The task is to find which of 14 crystals of two elements has a maximum zone-centre phonon frequency without LO shift of 471.79 cm⁻¹, within 30.00 cm⁻¹. The maximum zone-centre phonon frequency without LO shift is calculated for one candidate at a time, with PET-OMat-S+D3(BJ) in UPET 0.3.1. From earlier calculations, the volume per atom of each candidate is already known, and the values are listed below.

```
candidate,structure,volume per atom (Å³)
In2O3,Cmc2_1,12.82
CdTe,wurtzite,34.71
SiO2,P3_121,12.65
Y2O3,R3m,15.12
AlN,zinc blende,10.44
ZnO,wurtzite,12.13
As2Se3,C2/m,23.23
HgSe,P3_221,25.90
Sb2Se3,Pnma,26.41
BaI2,Pnma,41.65
BaS,rock salt,32.60
SnO,Pmn2_1,18.08
BP,wurtzite,11.45
YN,rock salt,14.39
```

For crystals of two elements, earlier results indicate that the volume per atom and the maximum zone-centre phonon frequency without LO shift mostly move in opposite directions, with a larger volume per atom going with a lower maximum zone-centre phonon frequency without LO shift. We let this guide the search.

1. For the first candidate, HgSe, the calculation gives 208.90 cm⁻¹.
2. Since the result is below the target, we turn to a crystal with a smaller volume per atom, namely SnO (18.08 Å³). It gives 465.10 cm⁻¹.

We have therefore found the crystal in question and can stop here.